Among 13 crystals that contain vanadium, we look for one with a formation energy of -2.014 eV/atom within 0.100 eV/atom. PBE calculations in VASP 6.6.1 handle one candidate after the other. Each candidate already has a mean nearest-neighbour distance from earlier calculations. The table collects these values.

\begin{tabular}{lrr}
\hline
candidate & structure & mean nearest-neighbour distance (Å) \\
\hline
MgVAs2 & P6\_3/mmc & 2.5970 \\
VIrSi & P-62m & 2.4489 \\
Ti2NbVSe8 & Pmmm & 2.5014 \\
NbV2WSi8 & Pmmm & 2.5731 \\
NaLiMg2V2O8 & Amm2 & 1.8255 \\
NbV2RuO8 & C2/m & 1.9447 \\
ZrVSnC & Pmm2 & 2.2295 \\
TiV & WC type & 2.7847 \\
Li2TaVO6 & R3 & 1.8736 \\
TaVIn2O8 & Amm2 & 1.8449 \\
Ti2NbVO8 & Pmmm & 1.9811 \\
Na2V3MnO8 & R3 & 1.9765 \\
VCrO3 & R3c & 1.9881 \\
\hline
\end{tabular}

For crystals that contain vanadium, earlier results link a larger mean nearest-neighbour distance to a higher formation energy in most cases, and the choice of the next candidate follows this trend. The first candidate is Ti2NbVSe8, with a formation energy of -0.785 eV/atom. The result exceeds the target. We pick ZrVSnC, with a smaller mean nearest-neighbour distance of 2.2295 Å, and obtain 0.584 eV/atom. Against the rule of thumb, ZrVSnC lands further from the target. The mean nearest-neighbour distance alone does not decide the outcome. To bring the value down, the next candidate is NaLiMg2V2O8, with a smaller mean nearest-neighbour distance of 1.8255 Å. It gives -2.493 eV/atom. A linear estimate from the last two results places the target near a mean nearest-neighbour distance of 1.8884 Å. The closest remaining candidate is Li2TaVO6, at 1.8736 Å, which yields -2.504 eV/atom. Contrary to the rule of thumb, Li2TaVO6 moves the result away from the target, so the mean nearest-neighbour distance does not tell the whole story. To raise the value, the next candidate is VCrO3, with a larger mean nearest-neighbour distance of 1.9881 Å. It gives -2.063 eV/atom. The answer is VCrO3, which gives -2.063 eV/atom and so meets the target.